Search among crystals that contain lanthanum for a given maximum zone-centre phonon frequency without LO shift

Target: a maximum zone-centre phonon frequency without LO shift of 752 cm⁻¹, within 20 cm⁻¹, among 15 crystals that contain lanthanum. Candidates are run one by one with SevenNet-0 in SevenNet. Known bulk modulus of the candidates, from earlier calculations, is listed below.

| candidate | structure | bulk modulus (GPa) |
|---|---|---|
| LaAl2Pb2 | P-3m1 | 43.44 |
| Ca2LaRuO6 | C2/m | 118.98 |
| LaLuGa2O6 | P4/mmm | 184.24 |
| La2TiBiO6 | R3 | 64.89 |
| LaCeCd3Pb3 | P-4m2 | 52.37 |
| LaCe2O3 | P-3m1 | 135.49 |
| La6MgInC2 | P4/mmm | 56.02 |
| LaLu2BiO6 | P-3m1 | 136.39 |
| LiLaSb2 | P4/nmm | 49.64 |
| La2CuS4 | I4/mmm | 87.06 |
| LaAl2BiO6 | P-3m1 | 155.90 |
| LaGdAs2O8 | I-4m2 | 111.85 |
| LaIn2SiGe | I4mm | 55.40 |
| LaAuSi | I4_1md | 89.17 |
| LaLuCO | R3m | 111.68 |

The choice is guided by earlier results for crystals that contain lanthanum: where the bulk modulus is higher, the maximum zone-centre phonon frequency without LO shift is mostly higher as well.

Calculated first, LaCe2O3 has a maximum zone-centre phonon frequency without LO shift of 350 cm⁻¹. The result falls short, so the search moves to a higher bulk modulus: LaLuGa2O6 (184.24 GPa) yields 754 cm⁻¹. This crystal is the one looked for, found after two runs.